## Pressure and the density of TiAl3 (I4/mmm)

Question: at which pressure does the density of TiAl3 (I4/mmm) reach 3.600 g/cm³, within 0.010 g/cm³? Calculations with PBEsol in VASP answer it. Only the following settings are available: 0, 3, 6 and 9 GPa.

A first calculation at 0 GPa yields 3.434 g/cm³. Because pressure raises the density and the current value is too low, the next setting to try is 6 GPa. This yields 3.606 g/cm³. The target was 3.600 g/cm³. This result is within the tolerance, so the search ends.